Searching films with (10-10) faces for a chosen ionisation energy

Here the task was to find, among 8 films with (10-10) faces, a crystal with an ionisation energy of 4.75 eV (tolerance 0.09 eV). We worked through them one by one with HSE06 calculations in VASP 6.6.1.

Earlier calculations had already given us the band gap of all the candidates. They are listed here.

\begin{tabular}{lrrr}
\hline
candidate & crystal structure & film & band gap (eV) \\
\hline
ScGaN2(10-10) & R-3m & 3.6 Å & 1.716 \\
Mg3N2(10-10) & P6\_3/mmc & 12.0 Å & 1.253 \\
AlCuO2(10-10) & P6\_3/mmc & 12.3 Å & 2.893 \\
CsIBr2(10-10) & R-3m & 14.8 Å & 2.983 \\
In2S3(10-10) & R-3c & 7.6 Å & 2.554 \\
MgZn3Cd2S6(10-10) & P31m & 17.6 Å & 3.212 \\
SiSn(10-10) & P-3m1 & 14.7 Å, H-capped & 1.219 \\
GaSiO3(10-10) & P-31m & 8.1 Å & 4.570 \\
\hline
\end{tabular}

For films with (10-10) faces, earlier results suggested that when the band gap was larger, the ionisation energy was mostly higher too. That steered the choice.

1. We started with AlCuO2(10-10), which gave 5.52 eV.
2. With the result above the target, we chose In2S3(10-10), which had a smaller band gap at 2.554 eV, and got 7.06 eV.
3. In2S3(10-10) broke the rule of thumb and moved away from the target, so more than band gap was at play. The search went on. To bring the value down, the next pick had a smaller band gap. It was SiSn(10-10), whose band gap was 1.219 eV, and the result was 4.74 eV.

This was the crystal we wanted, so we stopped there.